**Which of the crystals that contain cadmium has the wanted density**

We search 12 crystals that contain cadmium for one with a density of 3.08 g/cm³, within 0.10 g/cm³. Each candidate is calculated separately with BLYP in SIESTA.

For all candidates, the mean atomic mass is known in advance:

```
candidate       structure  mean atomic mass (u)
Li4CdP2              R-3m                    29
CdO              P4_2/mnm                    64
Be4CdS5               R3m                    31
CdSe          zinc blende                    96
CdTe          zinc blende                   120
Mg2Cd3Se5           I-4m2                    78
ZnCd3N              Pm-3m                    83
Mn2CdSnO6              R3                    44
CdS             rock salt                    72
Ca2Mg2CdCuS6         P31m                    41
CdF2             fluorite                    50
CaMgCdS3            P-62m                    45
```

Among crystals that contain cadmium, mean atomic mass and density mostly rise together: a higher mean atomic mass tends to mean a higher density. This guides our choice.

The first candidate is CdO. Its density comes out as 5.89 g/cm³.

This is too high, so we pick a crystal with a lower mean atomic mass: Li4CdP2, at 29 u. It gives 2.36 g/cm³.

This is too low, so we pick a crystal with a higher mean atomic mass: Mn2CdSnO6, at 44 u. It gives 5.86 g/cm³.

Fitting a straight line to the last two results points to about 32 u in mean atomic mass. Among those left, Be4CdS5 is nearest with 31 u. Its result is 3.03 g/cm³.

The target is met by Be4CdS5, at 3.03 g/cm³, after four runs.